## Adjusting share of Hf replaced by Zr to reach a chosen volume per atom for HfSe2 (CdI2 type)

Runs with MACE-MPA-0+D3(BJ) in MACE 0.3.16 are used to pin down the share of Hf replaced by Zr at which the volume per atom of HfSe2 (CdI2 type) equals 24.216 Å³, to within 0.030 Å³. For reference, the available settings are 0, 25, 50, 75 and 100 %, and no others.

We begin at 100 %, which gives 24.569 Å³. As the opening run used the end-most setting and the result was too high, the search can only go one way from here. 50 % gave 24.231 Å³. This meets the target of 24.216 Å³ to within the tolerance, and the search ends.